For Ta2Nb3As5 (C2/m), the lattice parameter b is to reach 3.3942 Å, within 0.0030 Å. The pressure needed for this is found with PET-MAD-S 1.6 calculations in UPET 0.3.1. Values can be obtained at 0, 3, 6 and 9 GPa, but not in between.

The first setting is 9 GPa. It gives 3.3828 Å.

So far the value is too low. It is known that pressure usually shortens the lattice parameters. The search therefore moves to 6 GPa, which gives 3.3952 Å.

With this, the target is reached. Two runs were needed in total.